An elastic constant C12 of 21 GPa, to within 4 GPa, is wanted from among 10 crystals that contain oxygen. The elastic constant C12 is worked out in CP2K with PBE+D3(BJ), one crystal at a time. Each candidate has a known mean nearest-neighbour distance from earlier calculations. They are as follows.

| candidate | mean nearest-neighbour distance (Å) |
|---|---|
| CsBiO2 (R-3m) | 2.6263 |
| ZnSnO3 (R32) | 2.0477 |
| Ca3PbO (Pm-3m) | 2.6206 |
| LiAsO2 (R-3m) | 2.1953 |
| In2O (Pn-3m) | 2.2092 |
| Al2GaInO6 (R3) | 1.9173 |
| Ba3PbO (Pm-3m) | 2.9943 |
| SrSnO3 (cubic perovskite) | 2.2267 |
| SrCaGe2O6 (P4/mmm) | 2.0581 |
| RbBiO2 (R-3m) | 2.5773 |

For crystals that contain oxygen, earlier results link a larger mean nearest-neighbour distance with a lower elastic constant C12 in most cases. That trend steers the choice of candidate.

1. For SrCaGe2O6, the first candidate, the elastic constant C12 is 99 GPa.
2. Since the value is too high, CsBiO2 is chosen for its larger mean nearest-neighbour distance of 2.6263 Å. Its result is 44 GPa.
3. Above the target, so the search moves to a larger mean nearest-neighbour distance. Ba3PbO, with 2.9943 Å, gives 20 GPa.

Ba3PbO meets the target with 20 GPa, after three runs.